Question: which biaxial strain in the (111) plane brings the density of Fe7Ni (Im-3m) to 8.32 g/cm³, within 0.02 g/cm³? Method: EAM in LAMMPS. Calculations can be run at -1.6, -0.8, 0, +0.8 and +1.6 % and at no other settings.

At −0.8 %, the first result is 8.26 g/cm³.

So far the result is too low. Since stretching a crystal usually lowers its density, the search moves to −1.6 %. The value there is 8.35 g/cm³. The target of 8.32 g/cm³ is bracketed by −1.6 % and −0.8 %. These are adjacent settings. Neither result lies within the tolerance. −1.6 % gives the closest value, 8.35 g/cm³. On a straight line between the two, the target is reached at about −1.33 %.